# Minimum direct gap among crystals of space group P-6m2

Search across 8 crystals of space group P-6m2. Target minimum direct gap: 0.66 eV ± 0.03 eV. Each candidate is run with PBEsol in Quantum ESPRESSO. These calculations start from structures relaxed with PBE+D3(BJ).

The table lists the known mean atomic mass of each candidate.

```
candidate	mean atomic mass (u)
WMoO4	57.3
WMoS4	68.0
WMo3S8	60.7
WSeS	98.3
WMoSe2S2	83.6
WMoSe4	99.3
MoSeS	69.0
MoTeSe	100.8
```

Earlier results on crystals of space group P-6m2 show a trend: where mean atomic mass is higher, minimum direct gap is mostly smaller. Candidates are chosen with this in mind.

1. Run 1, WMoO4: 1.28 eV.
2. Result too high. Next candidate WMoSe2S2, mean atomic mass 83.6 u, higher than before. Result 0.70 eV.
3. This is too high, so a crystal with a higher mean atomic mass comes next: WSeS, whose mean atomic mass is 98.3 u. It gives 0.98 eV.
4. Against expectation, WSeS lands further from the target. So mean atomic mass is not the only factor. Result too high. Next candidate MoTeSe, mean atomic mass 100.8 u, higher than before. Result 0.66 eV.

That matches the target of 0.66 eV, so this crystal is the answer. Search closed after four runs.